This page records a search among 8 crystals of space group P6_3/mmc for a density of 2.3 g/cm³, with a tolerance of 0.1 g/cm³. Each candidate is calculated in turn with HSE06 in the unnamed plane-wave code.

The table below gives the mean atomic mass of each candidate, which is already known.

| candidate | mean atomic mass (u) |
|---|---|
| BN | 12.41 |
| NaH | 12.00 |
| MoS2 | 53.36 |
| C | 12.01 |
| Si | 28.09 |
| BaTe | 132.47 |
| MgO | 20.15 |
| SrTe | 107.61 |

Previous results for crystals of space group P6_3/mmc point to a trend: a higher mean atomic mass mostly comes with a higher density. The search follows this trend. For BaTe, the first candidate, the calculated density is 4.1 g/cm³. This is above the target, so we move to a crystal with a lower mean atomic mass, namely MoS2 (53.36 u), which gives 4.4 g/cm³. The result for MoS2 has moved away from the target, against the rule of thumb, so the mean atomic mass is clearly not all that counts. The search continues. Since the value is too high, a crystal with a lower mean atomic mass comes next. That is NaH, at 12.00 u, and it yields 1.2 g/cm³. The linear estimate from the last two results is a mean atomic mass of about 26.22 u. The closest remaining candidate is Si, at 28.09 u, which gives 2.3 g/cm³. This is the crystal in question, found after four runs.